The question is which of 14 crystals of space group I4/mmm reaches a volume per atom of 12.4 Å³, within 0.3 Å³. We answer it by calculating one candidate after the other with PBEsol in the unnamed plane-wave code. Each candidate's mean atomic mass is already available. The table below collects these values.

| candidate | mean atomic mass (u) |
|---|---|
| NbRu2N3 | 56 |
| MgPd2Pt5 | 152 |
| Al2TlAgF8 | 43 |
| Pd2Mo | 103 |
| Pb8Te4Se3S | 152 |
| Hf4CN2 | 108 |
| Mg2Ni4RhRuC2 | 51 |
| Hf3C2N | 96 |
| AgW2 | 159 |
| Nb4Sn3 | 104 |
| Al4Co2RhRu | 54 |
| Ge2BC2 | 36 |
| LaNi2Si2 | 62 |
| Sc2In2As3N | 70 |

For crystals of space group I4/mmm, earlier results suggest that mean atomic mass and volume per atom mostly rise together. A candidate with a higher mean atomic mass is therefore likely to have a larger volume per atom, and we choose accordingly.

The first candidate is Mg2Ni4RhRuC2, and its volume per atom comes out as 11.4 Å³. We fall short of the target, so the next candidate is LaNi2Si2, with a higher mean atomic mass of 62 u. Its result is 15.9 Å³. A linear estimate from the last two results points to a mean atomic mass of about 53 u. Of those left, Al4Co2RhRu is nearest at 54 u. It gives 12.2 Å³. This is the crystal we were looking for, and the search ends here after three runs.